## Searching crystals that contain titanium for a wanted shear modulus

This section looks for a crystal among 8 crystals that contain titanium whose shear modulus is 31 GPa, give or take 3 GPa. Candidates are calculated one by one with PET-OMat-S in UPET. Earlier calculations give the volume per atom of each candidate, as listed below.

| candidate | volume per atom (Å³) |
|---|---|
| ZrTiMoN3 (P3m1) | 10.6 |
| Y3TiO6 (P-62m) | 17.3 |
| TiTaSiGe (Pmmm) | 16.1 |
| TiMnCo4Sn2 (P4/nmm) | 13.8 |
| BaTiTe2H2 (Pmm2) | 20.5 |
| ZrTiGe2 (Pmn2_1) | 17.7 |
| Hf2TiVO8 (Pmmm) | 11.6 |
| Ti4PdSi (P-6m2) | 15.9 |

Earlier work on crystals that contain titanium suggests a helpful rule for them: where the volume per atom is larger, the shear modulus is mostly lower. This guides the choice. The first candidate is TiMnCo4Sn2, with a shear modulus of 82 GPa. The last result is too high, which points to a crystal with a larger volume per atom. For ZrTiGe2, with 17.7 Å³, we get 62 GPa. Since the result is above the target, the next candidate should have a larger volume per atom. We pick BaTiTe2H2 (20.5 Å³), which gives 32 GPa. So this crystal is the one sought, found in three runs.